Here the search is over 14 crystals of space group Immm for a maximum zone-centre phonon frequency without LO shift of 272 cm⁻¹, allowing 20 cm⁻¹. The calculations are done one at a time with PET-MAD-S 1.6 in UPET 0.3.1.

From earlier calculations, the mean nearest-neighbour distance of each candidate is already known:

```
candidate,mean nearest-neighbour distance (Å)
Sn5Se4S,2.98
Hf3Si4N7,1.96
MgHg2TeSe2,2.84
ZrNb4N5,2.20
Sc2Ga2InN5,2.15
WMo3,2.74
BaCa2F6,2.40
TiNb4N5,2.16
HfTi4N5,2.12
GaIn2S3,2.73
HfNb4N5,2.20
TiRu3,2.54
Cd2HgF6,2.34
Hg2PbTeSe2,2.86
```

Earlier results show that, for crystals of space group Immm, those with a larger mean nearest-neighbour distance mostly have a lower maximum zone-centre phonon frequency without LO shift. The choice of candidates follows this. First up is Sc2Ga2InN5, and its maximum zone-centre phonon frequency without LO shift is 690 cm⁻¹. Since the result is too high, I moved to a crystal with a larger mean nearest-neighbour distance, namely MgHg2TeSe2 (2.84 Å), which gives 188 cm⁻¹. A linear estimate based on the last two results points to a mean nearest-neighbour distance of around 2.72 Å. I took GaIn2S3, whose mean nearest-neighbour distance of 2.73 Å is closest, and got 214 cm⁻¹. Drawing a straight line through the last two points, the target corresponds to a mean nearest-neighbour distance near 2.48 Å. The nearest remaining crystal is TiRu3 (2.54 Å), which gives 278 cm⁻¹. So this is the one, and the search ends after four runs.